### Selecting from crystals that contain gallium by band gap

Which of 9 crystals that contain gallium has a band gap of 2.90 eV, within 0.07 eV? The band gap is calculated with B3LYP in PySCF, one candidate at a time. Geometries come from an earlier relaxation with r2SCAN. Listed below: the known mean atomic mass of all candidates.

\begin{tabular}{lr}
\hline
candidate & mean atomic mass (u) \\
\hline
Al2Ga2SbAs3 (Cmm2) & 67.5 \\
GaAl3As4 (P-43m) & 56.3 \\
GaN (zinc blende) & 41.9 \\
AlGa3Sb4 (Amm2) & 90.4 \\
AlGaIn2As4 (P-42m) & 78.3 \\
GaP (zinc blende) & 50.3 \\
AlGa2BAs4 (Cm) & 59.6 \\
GaAs (zinc blende) & 72.3 \\
GaSb (zinc blende) & 95.7 \\
\hline
\end{tabular}

For crystals that contain gallium, a higher mean atomic mass has mostly gone with a smaller band gap in earlier results. The choice is guided by that.

The first candidate is AlGa3Sb4, and its band gap comes out as 1.17 eV.

Since the result falls short of the target, GaP follows, with a lower mean atomic mass of 50.3 u, and yields 2.87 eV.

This crystal is the one sought, matching 2.90 eV. The search ends after two runs.